The aim here is to find the share of Ni replaced by Au for which NiSi (Pnma) has a lattice parameter b of 3.410 Å, to within 0.002 Å. Calculations were carried out with the unnamed code at the PBE level. Runs are available at 0, 6.25, 12.5 and 25 % and at no other settings.

The initial setting of 12.5 % results in 3.416 Å. Since the first value is above the target and its dependence on the setting is not yet known, a second run at 6.25 % was made. The result is 3.410 Å. This meets the target within the tolerance, and the search is therefore complete.